**Strain along [100] under uniaxial stress as a control on the volume per atom of Si2GeC5 (Cm)**

We ask at which strain along [100] under uniaxial stress the volume per atom of Si2GeC5 (Cm) reaches 9.95 Å³, within 0.01 Å³, and answer this with GFN1-xTB calculations in tblite. It should be kept in mind that the calculations were restricted to -2, -1, 0, +1 and +2 %.

The first run, at 0 %, gives 9.90 Å³. The current value is too low, and the physics offers a clear guide here: stretching a crystal usually gives it more volume. Following this, the search turns to +2 %, where the value is 10.01 Å³.

A straight line through the last two runs reaches the target at about +0.9 %. The nearest available setting is +1 %, which gives 9.95 Å³. The value falls within the tolerance, and the search stops here, having used three runs.